**The minimum direct gap of crystals of space group P-43m: a search for a given value**

Among 9 crystals of space group P-43m, a crystal with a minimum direct gap of 0.836 eV, within 0.080 eV, was sought. Candidates were calculated one after another with PBEsol in GPAW 26.7.0.

Earlier calculations had provided the formation energy for every candidate. These values are given in the following table.

```
candidate,formation energy (eV/atom)
Al4Sb3As,-0.182
Mg4Cl5F3,-2.109
Cs4SnS4,-1.031
Rb4ZrSe4,-1.206
TaCu3Se4,-0.480
Li3GaPbTe4,-0.470
Al4Sb3P,-0.195
CaLi3GaTe4,-0.714
V4Co4SiGe3,-0.490
```

Among crystals of space group P-43m, earlier results had shown that a higher formation energy was mostly accompanied by a smaller minimum direct gap. I used this to choose the next candidate.

1. For the first candidate, TaCu3Se4, the calculation gave a minimum direct gap of 1.956 eV.
2. This was too high, so a crystal with a higher formation energy was tried next: Al4Sb3As, with a formation energy of -0.182 eV/atom. It gave 0.872 eV.

The calculation for Al4Sb3As gave 0.872 eV, which met the target of 0.836 eV after two runs.